Among 12 crystals of two elements, the workflow seeks one with a density within 0.4 g/cm³ of 8.3 g/cm³, calculating the density with PBE in VASP for one candidate at a time. Each candidate is listed with its known mean atomic mass:

| candidate | mean atomic mass (u) |
|---|---|
| Sn3As (P6/mmm) | 107.8 |
| Al3Ni2 (P4/mbm) | 39.7 |
| PbSb3 (Cu3Au type) | 143.1 |
| Sc2Ge (P4/mmm) | 54.2 |
| WGe (R-3m) | 128.2 |
| TaN (Immm) | 97.5 |
| Ga3Mo (I4/mmm) | 76.3 |
| TiTe2 (Imm2) | 101.0 |
| Ga3O4 (Fd-3m) | 39.0 |
| Ca3C (Cu3Au type) | 33.1 |
| Li2Sc (P6/mmm) | 19.6 |
| B3As5 (R-3m) | 50.9 |

Earlier results for crystals of two elements indicate that those with a higher mean atomic mass mostly have a higher density, and the search uses this.

Run 1: Sc2Ge, giving 3.2 g/cm³. Next, with a higher mean atomic mass: Sn3As (107.8 u), giving 5.3 g/cm³. Since the value is too low, the next candidate is PbSb3, whose mean atomic mass is higher (143.1 u). Result: 8.2 g/cm³. The search stops here, since this crystal matches 8.3 g/cm³.